This section describes a search over 17 crystals that contain zinc. The target is a minimum direct gap of 2.245 eV, with a tolerance of 0.100 eV, and each minimum direct gap is computed with PBE in VASP, one candidate at a time. We start from results that are already available. Earlier calculations give the following values of mean nearest-neighbour distance for the candidates.

<table>
<tr><th>candidate</th><th>structure</th><th>mean nearest-neighbour distance (Å)</th></tr>
<tr><td>Zn2Hg2SeS3</td><td>P3m1</td><td>2.4474</td></tr>
<tr><td>Zn3CdS4</td><td>Amm2</td><td>2.3835</td></tr>
<tr><td>Sc2ZnO4</td><td>spinel</td><td>2.0723</td></tr>
<tr><td>ZnCdTeSe</td><td>Pm</td><td>2.5967</td></tr>
<tr><td>MgZn6Se7</td><td>R3m</td><td>2.4885</td></tr>
<tr><td>Zn3CdSe4</td><td>Pmm2</td><td>2.5089</td></tr>
<tr><td>RbScZnN2</td><td>P-4m2</td><td>2.3168</td></tr>
<tr><td>ZnCd2Se2S</td><td>I-4m2</td><td>2.5385</td></tr>
<tr><td>Zn7HgTe7Se</td><td>Pm</td><td>2.6496</td></tr>
<tr><td>ZnCd3PbTe4Se</td><td>C222</td><td>2.7719</td></tr>
<tr><td>Mg2ZnCdS4</td><td>P4mm</td><td>2.5799</td></tr>
<tr><td>ZnSiCl6</td><td>R-3</td><td>2.2778</td></tr>
<tr><td>Ca3ZnO4</td><td>R-3m</td><td>2.3392</td></tr>
<tr><td>Zn3CdSeS3</td><td>Cm</td><td>2.3942</td></tr>
<tr><td>Zn4Se3O</td><td>P-43m</td><td>2.2334</td></tr>
<tr><td>Mg3ZnO4</td><td>Cmmm</td><td>2.1216</td></tr>
<tr><td>ZnHg2S3</td><td>C2</td><td>2.3828</td></tr>
</table>

In crystals that contain zinc, as earlier results show, the minimum direct gap mostly decreases as the mean nearest-neighbour distance becomes larger. This served as our guide in the search.

Our first candidate, ZnHg2S3, gives a minimum direct gap of 1.585 eV. Since the value is too low, the next choice is ZnSiCl6, with a smaller mean nearest-neighbour distance of 2.2778 Å. Its result is 2.244 eV. This is the crystal we were looking for, so the search ends here.